Which of the silicon-doped crystals has the wanted substitution energy

We seek, among 15 silicon-doped crystals, a crystal whose substitution energy is 1.6 eV, to within 0.1 eV. Candidates are calculated one after another with PET-OMat-S in UPET 0.3.1. The change in volume per atom of each candidate has been calculated before. The table that follows reports these results.

| candidate | crystal structure | defect | change in volume (%) |
|---|---|---|---|
| Ba2TaBiO6 | R-3 | Si-doped, cell of 40 atoms | -0.343 |
| Al3Ga3SbAs5 | P3m1 | Si-doped, cell of 36 atoms | -0.325 |
| In2AsP | Pmn2_1 | Si-doped, cell of 32 atoms | -0.250 |
| Ga3AsP2 | P3m1 | Si-doped, cell of 24 atoms | 0.819 |
| GaAl3N4 | P3m1 | Si-doped, cell of 32 atoms | -1.764 |
| Li2PNO2 | Cmc2_1 | Si-doped, cell of 36 atoms | 1.997 |
| Ge | P6_3/mmc | Si-doped, −2% biaxial strain in the (0001) plane, cell of 36 atoms | -0.225 |
| BaAl4 | I4/mmm | Si-doped, +1.5% biaxial strain in the (001) plane, cell of 25 atoms | -0.974 |
| NaSnSb | P6_3mc | Si-doped, cell of 24 atoms | -2.250 |
| AlGa5Sb6 | Cm | Si-doped, cell of 24 atoms | 0.098 |
| Lu4P2S3 | P-6m2 | Si-doped, cell of 27 atoms | 0.961 |
| AlGa4B3N8 | Pmm2 | Si-doped, cell of 32 atoms | -1.818 |
| Ga2In3N5 | R3m | Si-doped, cell of 30 atoms | 4.253 |
| Al3Ga2InAs6 | Cm | Si-doped, cell of 24 atoms | -0.272 |
| GaIn3As4 | R3m | Si-doped, cell of 32 atoms | 0.027 |

Earlier results for silicon-doped crystals show that those with a larger change in volume per atom mostly have a higher substitution energy. This trend guides the choice of the next candidate.

The search starts with Si-doped Ga3AsP2. The result is 1.4 eV. The value lies below the target. A larger change in volume per atom is called for, and Si-doped Lu4P2S3, at 0.961 %, gives 1.6 eV. This meets the target of 1.6 eV within the tolerance. The crystal sought has been found after two runs.